## A search among crystals of space group P-6m2 for a given maximum zone-centre phonon frequency without LO shift

Among 10 crystals of space group P-6m2, one with a maximum zone-centre phonon frequency without LO shift of 685.43 cm⁻¹, within 20.00 cm⁻¹, is sought. Calculations with PBEsol in VASP 6.6.1 are run one candidate at a time.

Earlier calculations report the bulk modulus for all candidates. The values are collected in the following table.

| candidate | bulk modulus (GPa) |
|---|---|
| NbVCN | 264.35 |
| Na2Be2SbAs | 40.65 |
| CdAgHCO3 | 82.35 |
| ZrVC2 | 204.57 |
| SiSn | 61.53 |
| ZrHf3N4 | 280.95 |
| RbTiPBr2 | 39.94 |
| BaAlGe | 47.51 |
| Nb2VCN2 | 317.66 |
| Ni2SeS | 147.05 |

Among crystals of space group P-6m2, a higher bulk modulus mostly goes with a higher maximum zone-centre phonon frequency without LO shift. This follows from earlier results and guides the search.

We start with Na2Be2SbAs, which gives 618.42 cm⁻¹. Too low. A crystal with a higher bulk modulus is next. SiSn has 61.53 GPa and gives 437.18 cm⁻¹. The result for SiSn moved away from the target, against the rule of thumb. So the bulk modulus is not all that counts. The search goes on. Since the value is too low, we move to a higher bulk modulus. The candidate is Ni2SeS (147.05 GPa), which gives 242.26 cm⁻¹. Ni2SeS does not follow the rule of thumb. Its result lies further from the target, which shows that the bulk modulus is not all that counts. The search continues. Since the value is too low, we move to a higher bulk modulus. The candidate is ZrHf3N4 (280.95 GPa), which gives 665.53 cm⁻¹. This crystal is the one we looked for. The search ends here.